We searched for the biaxial strain in the (001) plane that brought the mean nearest-neighbour distance of ZrHfO4 (P2_1) to 2.0251 Å, to within 0.0030 Å, using PBEsol calculations in VASP. Only a fixed set of settings was available for the simulations: -3.6, -2.4, -1.2 and 0 %.

The search began at 0 %, which gave 2.0755 Å. The value so far was too high. Since stretching a crystal usually moves its atoms apart, the next run used −2.4 %, which gave 2.0402 Å. Fitting a straight line to the last two runs gave an estimate of about −3.4 %. The closest available setting was −3.6 %, and it yielded 2.0250 Å. That was close enough to 2.0251 Å, and the search ended after three runs.